### Search over strain along [001] under uniaxial stress for a target volume per atom of Ge2Sn2Te3Se (Cm)

Runs with PET-MAD-S 1.6 in UPET 0.3.1 were carried out on Ge2Sn2Te3Se (Cm) to find the strain along [001] under uniaxial stress that gives a volume per atom of 29.474 Å³, within 0.040 Å³. The runs are limited to -3, -2, -1 and 0 %, and no other settings can be calculated.

A first run was made at 0 %, giving 29.540 Å³. Because stretching a crystal usually gives it more volume, a value that is too high indicates on which side the next setting should lie. The run is therefore made with -2 %. It gives 29.183 Å³. As the target is enclosed by the runs at -2 % and 0 %, the setting -1 % between them was chosen. It gave 29.355 Å³. The target of 29.474 Å³ lies between the results for -1 % and 0 %, which are neighbouring settings, but neither result is within the tolerance. The closest result, 29.540 Å³, is obtained with 0 %. A straight line between the two results reaches the target at about -0.4 %.

The table below lists every run described above, in chronological order.

| strain (%) | volume per atom (Å³) |
|---|---|
| 0 | 29.540 |
| -2 | 29.183 |
| -1 | 29.355 |